Using rVV10 in the unnamed code, we look for the pressure at which H4SeCN2 (P2_12_12) reaches a density of 2.545 g/cm³, allowing a deviation of 0.020 g/cm³. We cannot choose the setting freely, because runs are possible only at 0, 1, 2 and 3 GPa.

We start at 1 GPa and obtain 2.337 g/cm³.

Our current result is too low. We know from physics that pressure raises the density. This points to 3 GPa as the next setting, and the calculation gives 2.539 g/cm³.

This result is close enough to the target of 2.545 g/cm³, and the search stops after two runs.